### MgSiN2 (I-42d): band gap as controlled by biaxial strain in the (001) plane

The question addressed here is what biaxial strain in the (001) plane gives MgSiN2 (I-42d) a band gap of 3.55 eV, to within 0.01 eV. Each step is a calculation with PBE, carried out in VASP 6.6.1. The available settings are limited to 0, +0.75, +1.5 and +2.25 %.

A first calculation at 0 % returns 3.47 eV. An undershoot at the very first run, which used the outermost setting, leaves a single direction open. Moving one step in that direction, to +0.75 %, gives 3.50 eV. Drawing a straight line through the last two results puts the target near +2.00 %. At +2.25 %, the nearest setting available, the value is 3.59 eV. The last two runs, joined by a straight line, point to about +1.58 %. Taking the nearest available setting, +1.5 %, gives 3.54 eV. This is within the tolerance of the target, so the search ends here.

Each run mentioned above appears in the table that follows, listed in the order in which it was carried out.

| strain (%) | band gap (eV) |
|---|---|
| 0 | 3.47 |
| 0.75 | 3.50 |
| 2.25 | 3.59 |
| 1.5 | 3.54 |